Calculations with PBE+D3 in GPAW were run for K2NaAlF6 (Fm-3m) to find the biaxial strain in the (110) plane giving a minimum direct gap of 6.739 eV, within 0.010 eV. Runs could be carried out only at 0, +1, +2 and +3 %.

A first run was made at +1 %. It gave 6.840 eV. This came out too high, but one run alone did not show the direction, so a second run followed at +3 %, giving 6.638 eV. A linear estimate from the last two runs put the target at about +2.0 %, so we ran at +2 %, the closest setting available. It gave 6.741 eV. The value fell within the tolerance around the target of 6.739 eV, which ended the search.

Below, the runs are listed in the order they were made.

| strain (%) | minimum direct gap (eV) |
|---|---|
| 1 | 6.840 |
| 3 | 6.638 |
| 2 | 6.741 |